For Pt4SiGe3 (Pm), the question is which biaxial strain in the (001) plane brings the density to 12.47 g/cm³, within 0.02 g/cm³. Runs with optB88-vdW in SIESTA settle it. We are restricted to the settings 0, +1, +2 and +3 %, since these are the only ones for which calculations can be run.

Starting at 0 %, we find 12.59 g/cm³.

It helps here to recall that stretching a crystal usually lowers its density. The value obtained so far is too high, so the next run uses +1 %, on the side this indicates, and yields 12.48 g/cm³.

The target of 12.47 g/cm³ is thus met within the tolerance, and the search ends.